Finding the biaxial strain in the (0001) plane that gives Co3RuSi8 (R-3m) a chosen density

Our task is to find the biaxial strain in the (0001) plane for which the density of Co3RuSi8 (R-3m) comes to 5.290 g/cm³, allowing a deviation of 0.010 g/cm³. The calculations are done with PBEsol in VASP. The available settings are -1.2, 0, +1.2 and +2.4 %. Any answer therefore has to be one of these values.

Our first calculation is at 0 %. The result is 5.330 g/cm³. The result so far is too high. Since stretching a crystal usually lowers its density, the next setting should lie on the side that corrects this, so we ran +1.2 %, which gave 5.261 g/cm³. Here the search stops without success. Settings 0 % and +1.2 % sit next to each other, and their results fall on either side of 5.290 g/cm³, but neither is close enough. The nearer one is +1.2 %, which gave 5.261 g/cm³. Drawing a straight line between the two results puts the target at roughly +0.7 %.